**Strain along [010] under uniaxial stress required for a given band gap in BaHf2O5 (C2/m)**

For BaHf2O5 (C2/m), the strain along [010] under uniaxial stress is varied until the band gap comes to 3.24 eV within 0.02 eV. Method: PBEsol, program: VASP 6.6.1. Calculations can be carried out at 0, +0.75, +1.5 and +2.25 % and at no other settings.

The search begins at 0 %, which gives 3.47 eV.

Since the first run, at the outermost setting, came out too high, the search is confined to the settings on one side of it. The next run, at +1.5 %, gave 3.24 eV.

This meets the target of 3.24 eV within the tolerance. No further runs were made.